Matching a set volume per atom within crystals that contain tin

Candidates: 12 crystals that contain tin. Target: a volume per atom of 11.462 Å³, within 0.600 Å³. Method PBE, code unnamed, one candidate per run.

The table below lists the mean atomic mass already known for each candidate.

| candidate | structure | mean atomic mass (u) |
|---|---|---|
| Sn2SeS3 | R-3m | 69 |
| Rb2SnF6 | P-3m1 | 45 |
| In3Cu2Ag2Sn | Pmm2 | 101 |
| SiGe4SnPb2 | Amm2 | 106 |
| Cd2CuSnO4 | P4mm | 59 |
| SiGeSn2C4 | P3m1 | 48 |
| SrZnSn2O6 | P4/mmm | 49 |
| Si7SnC8 | R3m | 26 |
| Si2SnPbC2 | Imm2 | 68 |
| Ge3Sn3As8 | R-3m | 84 |
| WSn3O8 | P2 | 56 |
| Mg3ZnSn2O8 | Pm | 36 |

For crystals that contain tin, previous results link a higher mean atomic mass to a larger volume per atom in most cases, which informs the next choice.

The first candidate is Ge3Sn3As8, with a calculated volume per atom of 25.468 Å³.

Since the value is above the target, a candidate with a lower mean atomic mass follows: Si7SnC8, at 26 u. Result: 11.184 Å³.

The target value 11.462 Å³ is met by this crystal, and the search stops.